Target: an electron affinity of 3.4 eV, within 0.1 eV, among 9 films that contain silicon. Each candidate is calculated in turn with r2SCAN in VASP 6.6.1. Values of band gap from earlier calculations are given for each candidate in the table below.

\begin{tabular}{lrrr}
\hline
candidate & crystal structure & film & band gap (eV) \\
\hline
Si3Ge2(001) & C2/m & 5.4 Å, H-capped & 2.43 \\
SiN2(001) & Pa-3 & 11.1 Å & 3.86 \\
CaLi2SiO4(100) & I-42m & 7.6 Å & 4.20 \\
SiGe2(100) & Imma & 7.9 Å, H-capped & 1.45 \\
SiGe(110) & zinc blende & 7.8 Å, H-capped & 1.48 \\
Al2Si2O7(001) & C2/c & 13.2 Å & 5.46 \\
CdAg2SiTe4(100) & I-42m & 6.3 Å & 1.77 \\
Si3Ge(11-20) & R3m & 3.9 Å, H-capped & 2.40 \\
Si2Ge(100) & Imm2 & 7.8 Å, H-capped & 1.43 \\
\hline
\end{tabular}

Previous results for films that contain silicon indicate that a larger band gap mostly comes with a smaller electron affinity. Candidates were chosen with this in mind. The first candidate is SiGe2(100), with an electron affinity of 3.2 eV. Below target, so the next candidate has a smaller band gap: Si2Ge(100) at 1.43 eV, giving 3.3 eV. The crystal sought has been found.